### The biaxial strain in the (10-10) plane required for a given volume per atom of MgTe (NiAs type)

The volume per atom of MgTe (NiAs type) depends on the biaxial strain in the (10-10) plane. The setting at which it reaches 26.1 Å³, within 0.1 Å³, is located here by calculations with PBEsol in VASP 6.6.1. It should be understood that results can be obtained solely at -2, -1, 0, +1 and +2 %.

The initial run is made at 0 %. It gives 25.8 Å³.
At this stage the result is too low. It is known that stretching a crystal usually gives it more volume, and the search therefore moves to +2 %, where the value is 26.4 Å³.
A linear estimate from the last two results places the target near +1.0 %. The run is therefore made at +1 %, the closest setting available, and yields 26.1 Å³.
This result agrees with the target of 26.1 Å³ within the tolerance, and the search ends after three runs.